The aim is to identify, among 10 crystals that contain aluminium, a crystal with a formation energy of -2.89 eV/atom within 0.07 eV/atom, calculating the formation energy of one candidate after another with PBE+D3 in CP2K. Earlier calculations have already provided the volume per atom of every candidate, summarised in the table that follows.

```
candidate     structure  volume per atom (Å³)
Al2In4Sb3As3       P3m1                  30.4
Al4SbAs2P            Cm                  23.9
GaAlSb2             R3m                  29.8
GaAlAs2             R3m                  23.3
AlGaIn2O6            R3                  11.2
AlIn2AsP2            Cm                  25.0
LiAlBr4           P-4m2                  25.1
AlGaSbN             R3m                  19.3
AlIn7AsP7            Pm                  25.7
Al2SiO5            C2/c                   8.6
```

Earlier results for crystals that contain aluminium point to a tendency for the formation energy to be higher when the volume per atom is larger, and the search makes use of this.

The search opens with AlGaIn2O6, for which the result is -1.97 eV/atom.

That is too high, so a crystal with a smaller volume per atom is chosen next: Al2SiO5, whose volume per atom is 8.6 Å³. It gives -2.89 eV/atom.

With this the result falls inside the tolerance, which identifies the crystal that was looked for.